Question: at what strain along [110] under uniaxial stress does the mean nearest-neighbour distance of ZrO2 (P4_2/nmc) reach 2.0830 Å, within 0.0006 Å? I answered this with PET-OMat-S calculations in UPET 0.3.1. Only 0, +1, +2 and +3 % can be run, and nothing in between.

Starting at +3 % gives 2.0876 Å. The value so far is too high. Since stretching a crystal usually moves its atoms apart, the next setting to try is +2 %, which gives 2.0847 Å.

From a linear estimate the target lies at about +1.4 %, so next is +1 %, the closest available. It gives 2.0815 Å. Between +1 % and +2 % there is no other available setting, and the target, 2.0830 Å, lies between their results without either one being within the tolerance. +1 % comes closest with 2.0815 Å. Interpolating linearly gives roughly +1.5 % for the target.